### Maximum zone-centre phonon frequency without LO shift as a criterion for choosing among crystals that contain carbon

Calculations with rev-vdW-DF2 in VASP are made, one candidate after another, to find which of 10 crystals that contain carbon reaches a maximum zone-centre phonon frequency without LO shift of 2174.04 cm⁻¹ within 60.00 cm⁻¹.

The table below gives, for each candidate, the bulk modulus obtained in earlier calculations.

\begin{tabular}{lrr}
\hline
candidate & structure & bulk modulus (GPa) \\
\hline
Ta3AlC & Pm-3m & 213.31 \\
Au2C2SN2O & Pm & 13.84 \\
GePbC2 & P-6m2 & 60.14 \\
ZrSiC2 & P-6m2 & 142.61 \\
Li2C2SN2O & Pm & 21.62 \\
GeSiC2 & P-6m2 & 84.71 \\
SiSnC2 & P-6m2 & 74.14 \\
TiSiC2 & P-6m2 & 163.01 \\
AlBCO & P3m1 & 97.96 \\
Cu2C2SN2O & Pm & 13.84 \\
\hline
\end{tabular}

The selection is guided by a trend found earlier for crystals that contain carbon: those with a higher bulk modulus tend to have a lower maximum zone-centre phonon frequency without LO shift. The first candidate is SiSnC2, for which the maximum zone-centre phonon frequency without LO shift comes out as 885.36 cm⁻¹. Being too low, this result points to a crystal with a lower bulk modulus. The choice falls on Au2C2SN2O (13.84 GPa), which yields 2224.07 cm⁻¹. The search thus ends with this crystal, whose value matches the target of 2174.04 cm⁻¹ within the tolerance.